We look for a maximum gap near the Fermi level of 0.5 eV, within 0.1 eV, among 11 germanium-doped crystals. Each candidate gets its own PBEsol calculation in VASP.

We start from earlier calculations of the distance to the site's neighbours. The table gives it for every candidate.

\begin{tabular}{lrrr}
\hline
candidate & crystal structure & defect & mean distance to neighbours (Å) \\
\hline
YAl5N6 & P3m1 & Ge-doped, cell of 36 atoms & 1.90 \\
Al2SbP & P-4m2 & Ge-doped, cell of 32 atoms & 2.44 \\
LaB2ClO4 & P-1 & Ge-doped, cell of 32 atoms & 1.81 \\
Al2AsP & R3m & Ge-doped, −1\% biaxial strain in the (0001) plane, cell of 28 atoms & 2.42 \\
Sc2Al3InN6 & P31m & Ge-doped, cell of 36 atoms & 2.41 \\
Hf2SiSnO8 & I-4m2 & Ge-doped, cell of 48 atoms & 1.74 \\
AlIn2SbP2 & Imm2 & Ge-doped, cell of 30 atoms & 2.53 \\
Al3GaIn3As7 & R3m & Ge-doped, cell of 42 atoms & 2.46 \\
ScZnInO4 & R3m & Ge-doped, cell of 28 atoms & 2.01 \\
ZnSnO3 & R3c & Ge-doped, cell of 40 atoms & 1.95 \\
Al3B5N8 & Cm & Ge-doped, cell of 32 atoms & 1.88 \\
\hline
\end{tabular}

Among germanium-doped crystals, those with a larger distance to the site's neighbours mostly have a smaller maximum gap near the Fermi level. We use this trend to choose the next candidate.

Ge-doped Al3B5N8 is calculated first and gives 1.7 eV. Too high. Next comes Ge-doped Sc2Al3InN6, whose distance to the site's neighbours is larger at 2.41 Å. Its result is 1.1 eV. The result is above the target, so we pick a crystal with a larger distance to the site's neighbours. This is Ge-doped AlIn2SbP2, with 2.53 Å. It yields 0.5 eV. Its result meets the target of 0.5 eV. This crystal is the answer.